We look for the strain along [001] under uniaxial stress at which ReO3 (ReO3 type) has a mean nearest-neighbour distance of 1.897 Å. A difference of 0.001 Å is allowed. The runs use PBE in SIESTA. The choice is limited to -1, 0, +1 and +2 %. A run at a setting in between is not possible.

Our first calculation is at 0 %. It yields 1.892 Å.
With the value too low, and knowing that stretching a crystal usually moves its atoms apart, we choose +1 %. This run gives 1.896 Å.
The result lies within the tolerance of the target value. We stop.